The target is a transverse speed of sound of 1.98 km/s, with a tolerance of 0.10 km/s. There are 14 crystals of space group P-3m1 to choose from. We calculate them one at a time, with PET-MAD-S 1.6 in UPET 0.3.1.

We already know the mean atomic mass of each candidate. They are shown in the table below.

| candidate | mean atomic mass (u) |
|---|---|
| Ba3SeS2 | 92.51 |
| Ti4AlInN2 | 45.16 |
| Ba3HfSn2O9 | 64.79 |
| AlIn2Sb3 | 103.65 |
| NbMoN2 | 54.22 |
| Mg6Te5Se | 71.90 |
| Ba3TiSn2O9 | 56.08 |
| CsTlBr2 | 124.27 |
| Ba3ZrSn2O9 | 58.98 |
| CdPb2Se3 | 127.29 |
| RbKZrF6 | 36.64 |
| Sr3SeS2 | 67.66 |
| Ti3Ta3Al2C4 | 65.70 |
| Hf3TiAl2C2 | 82.67 |

Earlier work on crystals of space group P-3m1 gives us a hint. If the mean atomic mass is higher, the transverse speed of sound is mostly lower. We follow this hint when choosing. Let us begin with Ba3SeS2. Its transverse speed of sound is 2.43 km/s. The value lies above the target. The next candidate should have a higher mean atomic mass. AlIn2Sb3 has 103.65 u, and it gives 1.94 km/s. That is a match. The crystal meets the target of 1.98 km/s, and the search ends after two runs.